The question addressed here is at which biaxial strain in the (001) plane the mean nearest-neighbour distance of CdTe (zinc blende) equals 2.833 Å to within 0.001 Å. Calculations with Stillinger-Weber in LAMMPS 22 Jul 2025 are used to answer it. The available runs are restricted to the settings 0, +0.5, +1 and +1.5 %.

The first run, at 0 %, gives 2.817 Å.
As the current value is too low and stretching a crystal usually moves its atoms apart, the search moves to +1 %. The result there is 2.828 Å.
A straight line through the last two runs reaches the target at about +1.45 %. The nearest available setting is +1.5 %, which gives 2.833 Å.
This lies within the tolerance, and the search is complete after three runs.